The aim was a volume per atom of 22.007 Å³ for AlGaAsP (Pmm2), to within 0.010 Å³, by adjusting the biaxial strain in the (001) plane. The calculations used MACE-MPA-0 in MACE 0.3.16. It should be said that the calculations are restricted to -0.5, 0, +0.5 and +1 %.

At +0.5 %, the calculation gives 22.192 Å³.

Because stretching a crystal usually gives it more volume, and the current value is too high, the appropriate next step is −0.5 %. The run there gives 22.003 Å³.

The result is within the tolerance, which ends the search after two runs.

By interpolating the calculated results, the setting for exactly 22.007 Å³ comes out at approximately −0.479 %.